The aim of this search is an ionisation energy of 5.9 eV within 0.1 eV among 8 sheets that contain indium. The ionisation energy of each candidate was calculated individually with rSCAN in GPAW. The crystal structures had been relaxed with r2SCAN before these calculations.

For reference, the candidates and their band gap, known from earlier calculations, are:

```
candidate    band gap (eV)
InBr3                3.522
InSe                 1.898
In3TeSeS             1.825
InCl3                4.543
In2SeS               2.018
GaIn5Te3Se3          1.775
InS                  2.175
InI3                 2.197
```

I picked the next candidate using a trend seen in earlier results for sheets that contain indium, where those with a larger band gap mostly also have a higher ionisation energy. The first candidate is In3TeSeS, whose ionisation energy comes out as 6.1 eV. To bring the result down, I turned to GaIn5Te3Se3, which has a smaller band gap of 1.775 eV. Its result is 5.9 eV. The search therefore ends here, with this crystal as the one sought.